Our goal is a crystal with an estimated Vickers hardness of 3.5 GPa, allowing 0.5 GPa either way. There are 9 crystals of space group C2 to choose from, and each calculation, done with GFN1-xTB in tblite, covers one of them. The table below lists the bulk modulus of each candidate, known from earlier calculations.

| candidate | bulk modulus (GPa) |
|---|---|
| SiGe4Sn | 52 |
| Al2Ga3InP6 | 71 |
| AlGa3In6P10 | 71 |
| In7As2P5 | 63 |
| B5As2P3 | 158 |
| Al3GaIn6P10 | 70 |
| SiGe7Sn2C10 | 166 |
| In5As2P3 | 61 |
| AlGa2In2P5 | 72 |

For crystals of space group C2, earlier results show the bulk modulus and the estimated Vickers hardness mostly rising together, so a higher bulk modulus suggests a higher estimated Vickers hardness. That guides our choice. As a first try we take AlGa3In6P10. The calculated estimated Vickers hardness is 4.6 GPa. That's above the target. Next is In7As2P5, whose bulk modulus is lower at 63 GPa, and it gives 3.2 GPa. The result is close enough, so the search can stop here with this crystal.